Candidates are 11 films that contain gallium. Want ionisation energy at 5.029 eV, within 0.020 eV. PBE in SIESTA, one at a time. The table lists the band gap for each candidate. These values come from earlier calculations.

```
candidate          crystal structure    film  band gap (eV)
Ga3SbAs2(11-20)                 P3m1   4.2 Å          1.415
AlGaAsN(11-20)                  P3m1   7.2 Å          0.523
Al2GaAs3(100)                  I-4m2   4.0 Å          1.874
CaGa2GeTe(11-20)              P6_3mc   8.5 Å          0.319
GaInO3(0001)                     R-3  14.3 Å          1.595
GaCuSeS(11-20)                  P3m1   5.9 Å          0.816
GaInAsN(11-20)                  P3m1   3.8 Å          1.784
Ga3In2As5(11-20)                 R3m   6.3 Å          0.499
Ga2SbP(11-20)                   P3m1   8.3 Å          1.129
Ga5InAs3P3(10-10)               P31m  18.1 Å          1.051
GaIn4As5(100)                   Imm2   6.5 Å          0.581
```

Earlier results on films that contain gallium: band gap and ionisation energy mostly rise together. A larger band gap usually means a higher ionisation energy. This guides which candidate to try.

CaGa2GeTe(11-20) first. Result: 3.834 eV. Too low a result points to a larger band gap, and GaInO3(0001), at 1.595 eV, is calculated next, yielding 6.052 eV. Linear estimate: band gap near 1.006 eV. Nearest remaining candidate is Ga5InAs3P3(10-10), at 1.051 eV. Got 4.836 eV. From the last two results, a straight line points to a band gap of about 1.137 eV. Ran Ga2SbP(11-20) (1.129 eV): 4.837 eV. Under target, so larger band gap next. Candidate Ga3SbAs2(11-20), band gap 1.415 eV. Result: 4.980 eV. End of search. Going by the results and the rule used, the band gap we want is between 1.415 eV and 1.595 eV. No candidate left to try is in that window. Nearest so far: Ga3SbAs2(11-20) (4.980 eV).